We want the biaxial strain in the (001) plane at which Sn2SeS3 (Imm2) has a volume per atom of 25.3 Å³. A deviation of up to 0.1 Å³ is acceptable. The calculations use PET-OMat-S in UPET. Runs are available only at -0.75, 0, +0.75 and +1.5 %.

The first run, at 0 %, gives 25.1 Å³. At this point the value is too low. A known fact helps here: stretching a crystal usually gives it more volume. It points the search toward +1.5 %. The value for +1.5 % is 25.6 Å³. A linear estimate from the last two runs points to about +0.60 %. The closest setting we can use is +0.75 %. The result there is 25.4 Å³. This meets the target within the tolerance. The search took three runs.